Task: find the thickness of a film with (101) faces at which the ionisation energy of SiO2 (rutile) reaches 7.038 eV, within 0.008 eV. Calculations use PBEsol in GPAW. The calculations cover 4.5, 6.8, 9 and 11.3 Å. No other settings are available.

First run, at 11.3 Å: 7.015 eV.
The first run used a setting at the end of the range. Its result was too low. Only settings on one side remain. The next run uses 6.8 Å. It gives 7.117 eV.
The target lies between the results at 6.8 Å and 11.3 Å. Next is 9 Å, between them. It gives 7.035 eV.
The target was 7.038 eV. This result is within the tolerance, so the search stops.